**Searching crystals that contain aluminium for a target mean nearest-neighbour distance**

We look for a crystal among 12 crystals that contain aluminium with a mean nearest-neighbour distance of 2.63 Å. A result within 0.03 Å counts. Each candidate is calculated on its own with MACE-MPA-0 in MACE 0.3.16.

We already know the mean atomic mass for all candidates. The table shows these values.

```
candidate     structure  mean atomic mass (u)
ZnAlAuO4            R3m                  50.5
AlIn3N4           P-43m                  53.4
K2ZrAlBO6           R3m                  27.6
Al2GaIn4BSb8         Cm                  98.0
Y4AlPd4Bi          P4/m                 101.7
Al3NiCuRu          P3m1                  50.7
YAlGaInO6            R3                  39.6
TiAl6Co           P-6m2                  33.6
GdAlO3             C2/m                  46.4
BaScAlB2O7           R3                  28.6
AlGa3P2N2          P3m1                  40.8
YAl4Ga3N8            Cm                  32.4
```

I used a trend from earlier results for crystals that contain aluminium. In these, a higher mean atomic mass mostly comes with a larger mean nearest-neighbour distance.

We start with ZnAlAuO4. The result is 1.98 Å.

The result is below the target. The next candidate should have a higher mean atomic mass. We choose Y4AlPd4Bi, at 101.7 u. It gives 2.86 Å.

Since the result is too high, we look for a lower mean atomic mass. Al2GaIn4BSb8 has 98.0 u. Its result is 2.61 Å.

The value is close enough to 2.63 Å. This crystal is the answer.